## The band gap of films that contain magnesium and the selection of a candidate

Among 13 films that contain magnesium, one was sought whose band gap came to 2.747 eV, to within 0.100 eV. The candidates were calculated one by one with PBEsol, using GPAW.

Earlier calculations had already given the mean nearest-neighbour distance for every candidate. These values are collected below.

\begin{tabular}{lrrr}
\hline
candidate & crystal structure & film & mean nearest-neighbour distance (Å) \\
\hline
MgHgSe2(11-20) & R3m & 10.7 Å & 2.56 \\
Mg3Se2S(11-20) & P3m1 & 4.1 Å & 2.43 \\
MgSe(110) & zinc blende & 12.6 Å & 2.53 \\
MgSn2Br6(10-10) & P-31m & 6.2 Å & 2.69 \\
Mg2AsI(11-20) & R3m & 6.6 Å & 2.58 \\
MgZnGe3O8(100) & – & 10 Å, Zn at the surface & 1.89 \\
MgCd2S3(100) & Pmn2\_1 & 6.1 Å & 2.43 \\
MgZr2O5(001) & Cmcm & 10.4 Å & 1.96 \\
MgMnGe(100) & – & 8 Å, Mg at the surface & 2.53 \\
Sr2Mg(10-10) & – & 11 Å, Mg at the surface & 3.67 \\
MgZnSe2(11-20) & P3m1 & 4.1 Å & 2.40 \\
MgTe2(110) & Pa-3 & 7.4 Å & 2.79 \\
Li2Mg3Au(10-10) & P-3m1 & 8.0 Å & 2.77 \\
\hline
\end{tabular}

Previous results had indicated that, among films that contain magnesium, a larger mean nearest-neighbour distance usually meant a smaller band gap, and candidates were chosen with this in view. The search began with MgZnSe2(11-20), which gave 2.912 eV. Too high a value led to Mg3Se2S(11-20), whose mean nearest-neighbour distance of 2.43 Å was larger. The calculation gave 2.793 eV. This crystal was therefore the one sought, and the search ended after two runs.